For CaLiN (Pnma), the biaxial strain in the (001) plane giving a density of 2.355 g/cm³ (within 0.006 g/cm³) is determined by PBEsol calculations in VASP 6.6.1. Results can be obtained for -2, -1, 0, +1 and +2 %, but not for intermediate or other settings.

The first run, at 0 %, gives 2.420 g/cm³. The current value is too high, and stretching a crystal usually lowers its density. The search therefore moves to +1 %, which yields 2.389 g/cm³. A straight line through the two latest results meets the target near +2.1 %, so +2 % is run next. It gives 2.359 g/cm³. This satisfies the target within tolerance, and the search ends.